### Screening crystals of space group P4/mmm that contain hydrogen by effective electron mass

There are 8 crystals of space group P4/mmm that contain hydrogen to choose from. We want one whose effective electron mass is 0.534 mₑ, to within 0.010 mₑ. The effective electron mass is calculated for each candidate in turn, with VASP at the r2SCAN+D3(BJ) level. The band gap of every candidate is already known from earlier calculations. Here they are.

```json
[
  {"candidate": "K2CaH2Br2", "band gap (eV)": 4.0},
  {"candidate": "Rb2CaH2Cl2", "band gap (eV)": 4.2},
  {"candidate": "SrCaH4", "band gap (eV)": 0.6},
  {"candidate": "Cs2CaH2Cl2", "band gap (eV)": 4.3},
  {"candidate": "Na2CaH2Cl2", "band gap (eV)": 3.1},
  {"candidate": "K2CdH2Br2", "band gap (eV)": 0.8},
  {"candidate": "K2SrH2Br2", "band gap (eV)": 3.4},
  {"candidate": "K2ZnH2Br2", "band gap (eV)": 1.2}
]
```

Among crystals of space group P4/mmm that contain hydrogen, a larger band gap mostly goes with a larger effective electron mass. This comes from earlier results. It helps us pick the next candidate.

Candidate 1 is Rb2CaH2Cl2. It gives 0.902 mₑ.

The result is above the target. The next candidate should have a smaller band gap. We take K2ZnH2Br2, whose band gap is 1.2 eV, and get 0.530 mₑ.

This crystal meets the target of 0.534 mₑ within the tolerance. We stop here, after two runs.